For WMoN2 (P3m1), the biaxial strain in the (11-20) plane is varied until the volume per atom equals 11.972 Å³ within 0.010 Å³. Each run is a PBE calculation in GPAW 26.7.0. Calculations can be carried out for -0.75, 0, +0.75 and +1.5 % only, and at no other setting.

A first calculation at −0.75 % returns 11.769 Å³. Value so far: too low. Known behaviour: stretching a crystal usually gives it more volume. Next setting: +0.75 %, result 11.904 Å³. From a straight line through the two latest results, the target falls at roughly +1.51 %. The closest available setting is +1.5 %. It yields 11.966 Å³. 11.966 Å³ at +1.5 % is within tolerance. The search is complete.

All runs described above are listed below in the order in which they were made.

```
strain (%)  volume per atom (Å³)
−0.75                     11.769
0.75                      11.904
1.5                       11.966
```